Among 12 crystals of three elements, one with a density of 5.45 g/cm³, within 0.30 g/cm³, is sought. Candidates are calculated one at a time with r2SCAN in the unnamed code. The table gives the mean atomic mass, already known, for every candidate.

| candidate | structure | mean atomic mass (u) |
|---|---|---|
| MgTiO3 | R3c | 24.03 |
| Ag2BrCl | P4/mmm | 82.77 |
| NbPS4 | I-4 | 42.02 |
| Zr3TaC4 | Cmmm | 62.83 |
| LiAlO2 | P6_3/mmc | 16.48 |
| Si5PbN8 | R-3m | 32.83 |
| Al2CoPt | Heusler | 76.99 |
| RbClO3 | R3m | 33.78 |
| NaPbAs | P4_2/mmc | 101.70 |
| Ti3NO2 | P-3m1 | 31.60 |
| AuSn2Bi2 | C222 | 170.47 |
| TaVC2 | R3m | 63.98 |

The choice rests on earlier results for crystals of three elements, in which a higher mean atomic mass mostly comes with a higher density.

1. The search starts with Si5PbN8, which gives 5.81 g/cm³.
2. Since the value is too high, MgTiO3 follows, with its lower mean atomic mass of 24.03 u. The result is 3.92 g/cm³.
3. The result is too low. Next is Ti3NO2, whose mean atomic mass is higher at 31.60 u, and it gives 5.43 g/cm³.

This crystal meets the target within the tolerance, which ends the search.